# Finding a crystal with a given minimum direct gap among films that contain selenium

Which of 14 films that contain selenium has a minimum direct gap of 1.89 eV, within 0.06 eV? To find out, we calculate the minimum direct gap with PBE in VASP 6.6.1 for one candidate after another.

We already have the mean nearest-neighbour distance of every candidate from earlier calculations. These values are:

\begin{tabular}{lrrr}
\hline
candidate & crystal structure & film & mean nearest-neighbour distance (Å) \\
\hline
Sn4PbSe5(100) & I4/mmm & 8.6 Å & 2.819 \\
Pb4SeS3(10-10) & R-3m & 4.9 Å & 2.778 \\
PbSe(001) & rock salt & 18.6 Å & 2.937 \\
Sn2Pb3SeS4(11-20) & R3m & 8.5 Å & 2.714 \\
Pb3Te2Se(10-10) & P-3m1 & 15.8 Å & 3.051 \\
Sb4Te5Se(010) & Cm & 4.2 Å & 2.743 \\
CdHgTeSe(11-20) & – & 9 Å, Te at the surface & 2.703 \\
Hg3TeSeS(11-20) & P3m1 & 8.9 Å & 2.609 \\
Zn3Cd2SeS4(11-20) & R3m & 6.0 Å & 2.377 \\
Cd3SeS2(11-20) & P3m1 & 4.3 Å & 2.507 \\
ZnSe(11-20) & wurtzite & 6.1 Å & 2.426 \\
Zn4CdSe4S(100) & Imm2 & 4.1 Å & 2.378 \\
SiSe2(110) & I-42d & 10.6 Å & 2.247 \\
CdSe(110) & zinc blende & 4.4 Å & 2.603 \\
\hline
\end{tabular}

We rely on a trend seen in earlier results for films that contain selenium. Those with a larger mean nearest-neighbour distance mostly have a smaller minimum direct gap.

Starting with Pb4SeS3(10-10), we obtain 1.45 eV.

Since the value falls short of the target, Hg3TeSeS(11-20) was taken next because of its smaller mean nearest-neighbour distance of 2.609 Å. The result is 0.69 eV.

The result for Hg3TeSeS(11-20) moved away from the target, against the rule of thumb, so the mean nearest-neighbour distance is not all that counts. The search continues. Since the value falls short of the target, SiSe2(110) was taken next because of its smaller mean nearest-neighbour distance of 2.247 Å. The result is 1.95 eV.

That matches the target of 1.89 eV, so this crystal is the one sought.